## Which of the crystals of three elements has the volume per atom we are after?

Here we search for a volume per atom of 19.77 Å³, within 1.00 Å³, among 16 crystals of three elements. Candidates are calculated one at a time with PET-MAD-S 1.6 in UPET 0.3.1.

The table below lists the mean atomic mass of each candidate, which is already known.

\begin{tabular}{lrr}
\hline
candidate & structure & mean atomic mass (u) \\
\hline
Ti2NbN3 & I4/mmm & 38.4 \\
LiNbO3 & R3c & 29.6 \\
Sc2InN3 & P-3m1 & 41.1 \\
Si4Ge3Sn & Cm & 56.1 \\
InAuO & Cmme & 109.3 \\
Zn2CdSe3 & Cc & 80.0 \\
TaVO5 & Cmcm & 44.6 \\
In2Ge2O7 & C2/m & 44.3 \\
Tl2BrCl & R-3m & 131.0 \\
TiNbN2 & Pmm2 & 42.2 \\
Cs2TeI6 & Fm-3m & 128.3 \\
In5S5Cl & P2\_1/m & 70.0 \\
NbW2Si6 & C2/m & 69.9 \\
Sc2GeTe & R-3m & 72.5 \\
VWN2 & P-3m1 & 65.7 \\
Zr3Sn3N8 & Imm2 & 53.0 \\
\hline
\end{tabular}

Among crystals of three elements, earlier results show the volume per atom mostly rising with the mean atomic mass: a higher mean atomic mass usually means a larger volume per atom. This guides the search.

Our first run is for Sc2InN3, which gives 11.69 Å³. The result is below the target. We therefore pick a crystal with a higher mean atomic mass, VWN2 (65.7 u), and get 9.39 Å³. The result for VWN2 is further off, although the rule of thumb said otherwise. This shows that the mean atomic mass does not tell the whole story. We go on. We need a higher result, which points to a higher mean atomic mass. InAuO, with 109.3 u, gives 20.16 Å³. We are within the tolerance now, so the search stops here with this crystal after three runs.